Screening of crystals that contain lutetium for a target formation energy

Which of 13 crystals that contain lutetium has a formation energy of −3.6032 eV/atom, within 0.1000 eV/atom? Candidates were calculated one at a time using PBE in SIESTA.

The table below records the volume per atom of each candidate, as obtained in earlier calculations.

<table>
<tr><th>candidate</th><th>structure</th><th>volume per atom (Å³)</th></tr>
<tr><td>LuTlTe2</td><td>R-3m</td><td>34.477</td></tr>
<tr><td>LuYSc2O6</td><td>Pm</td><td>13.591</td></tr>
<tr><td>La2LuYO6</td><td>Pm</td><td>15.063</td></tr>
<tr><td>LuAl2GaS6</td><td>R3</td><td>19.653</td></tr>
<tr><td>LuYAuOs</td><td>F-43m</td><td>20.612</td></tr>
<tr><td>LuYF6</td><td>P2/m</td><td>14.600</td></tr>
<tr><td>LuYZnOs</td><td>F-43m</td><td>20.079</td></tr>
<tr><td>LuN</td><td>P6_3/mmc</td><td>15.955</td></tr>
<tr><td>LuYCuOs</td><td>F-43m</td><td>19.454</td></tr>
<tr><td>LuMgHg2</td><td>Heusler</td><td>21.127</td></tr>
<tr><td>LuScIn2N4</td><td>Cm</td><td>12.963</td></tr>
<tr><td>LuAu</td><td>CsCl type</td><td>21.901</td></tr>
<tr><td>LuN</td><td>P4/nmm</td><td>14.918</td></tr>
</table>

Previous results for crystals that contain lutetium had shown that a larger volume per atom was mostly accompanied by a higher formation energy, and the next pick was based on this.

LuYAuOs was calculated first. Its formation energy came out at −0.5007 eV/atom.

The value was above the target. LuYSc2O6 followed, with a smaller volume per atom of 13.591 Å³, and yielded −3.6753 eV/atom.

The result met the target of −3.6032 eV/atom within the tolerance, so this was the crystal being sought.